Goal: find among 13 crystals of three elements one with an effective electron mass of 0.21 mₑ within 0.03 mₑ. Candidates are calculated one after another using r2SCAN in VASP 6.6.1.

For each candidate, the minimum direct gap is already known from earlier calculations. The values are:

```json
[
  {"candidate": "Mg4CdSe5", "structure": "R3m", "minimum direct gap (eV)": 2.26},
  {"candidate": "HgPb3S4", "structure": "P3m1", "minimum direct gap (eV)": 1.14},
  {"candidate": "In3BN4", "structure": "P3m1", "minimum direct gap (eV)": 0.40},
  {"candidate": "GaPO4", "structure": "Pnma", "minimum direct gap (eV)": 4.70},
  {"candidate": "YAlO3", "structure": "Cm", "minimum direct gap (eV)": 2.84},
  {"candidate": "Be5HgTe6", "structure": "Cm", "minimum direct gap (eV)": 2.21},
  {"candidate": "MgZn4O5", "structure": "R-3m", "minimum direct gap (eV)": 2.05},
  {"candidate": "SrHfO3", "structure": "I4/mcm", "minimum direct gap (eV)": 4.71},
  {"candidate": "Ga6SbAs5", "structure": "P31m", "minimum direct gap (eV)": 0.55},
  {"candidate": "SnSiO4", "structure": "C222_1", "minimum direct gap (eV)": 3.72},
  {"candidate": "KInF4", "structure": "I-4m2", "minimum direct gap (eV)": 4.85},
  {"candidate": "AlGa6Sb7", "structure": "Imm2", "minimum direct gap (eV)": 0.58},
  {"candidate": "GaInP2", "structure": "R3m", "minimum direct gap (eV)": 1.08}
]
```

Earlier results for crystals of three elements show a trend. Those with a larger minimum direct gap mostly have a larger effective electron mass. This guides the choice of the next candidate.

Starting candidate: YAlO3, with 0.79 mₑ. That is too high. Next comes a crystal with a smaller minimum direct gap: In3BN4, at 0.40 eV. It gives 0.07 mₑ. Drawing a straight line through the last two results gives a minimum direct gap of about 0.87 eV. GaInP2, at 1.08 eV, is the nearest candidate left. Its result is 0.11 mₑ. A straight line through the last two results puts the target at a minimum direct gap of about 2.78 eV. Mg4CdSe5 comes nearest among those left, at 2.26 eV. It gives 0.20 mₑ. This is the crystal that was looked for. The search ends here.